Using r2SCAN in VASP, we calculate the minimum direct gap of 13 crystals of space group P3m1 one at a time until one comes to 2.333 eV, within 0.070 eV.

The following table summarises what earlier calculations tell us about the volume per atom of each candidate.

| candidate | volume per atom (Å³) |
|---|---|
| ZnCd3TeSe3 | 28.84 |
| GaB2As2P | 15.81 |
| Al3GaB2N6 | 9.12 |
| BaHfS3 | 25.34 |
| Mg4ZnHgAs4 | 20.84 |
| Mg4Te2SeS | 28.78 |
| Pb4Te2SeS | 39.29 |
| ScAl2InN4 | 12.69 |
| ScBiO3 | 13.29 |
| MgCd7Se2S6 | 25.97 |
| YAlInN3 | 11.85 |
| Zn2CdHg3S6 | 23.75 |
| Mg3Zn3Te5S | 29.16 |

Among crystals of space group P3m1, a larger volume per atom has mostly gone together with a smaller minimum direct gap in earlier results. This helps us decide which candidate to try.

1. Starting with GaB2As2P, we get 1.577 eV.
2. The result is below the target, so we pick a crystal with a smaller volume per atom. Al3GaB2N6, at 9.12 Å³, gives 4.056 eV.
3. From the last two results, a straight line reaches the target at a volume per atom of about 13.77 Å³. We take ScBiO3 (13.29 Å³), the nearest remaining candidate, and get 1.925 eV.
4. A linear estimate from the last two results places the target near a volume per atom of 12.49 Å³. The closest remaining candidate is ScAl2InN4, at 12.69 Å³, which gives 2.130 eV.
5. Too low, so we move to a smaller volume per atom and try YAlInN3 (11.85 Å³). Its result is 2.399 eV.

With this result inside the tolerance, the search has found its crystal after five runs.